To find the biaxial strain in the (001) plane that brings the band gap of K2NbSbO6 (P4/mmm) to 0.28 eV within 0.02 eV, a series of WC calculations was run in SIESTA 5.4.2. All structures had been relaxed beforehand at the PBEsol level. Calculations are, however, available only at -2.4, -1.6, -0.8 and 0 %, so the answer must be drawn from these settings alone.

The first run, at -1.6 %, gives 0.55 eV. This is too high, and a single run does not show in which direction to proceed, so a second run is made at -2.4 %. It gives 0.69 eV. On a linear estimate, the target should be met at approximately -0.06 %. The closest setting on offer is 0 %, and there the result is 0.27 eV. The target of 0.28 eV is thereby met to within the tolerance, and the search stops here.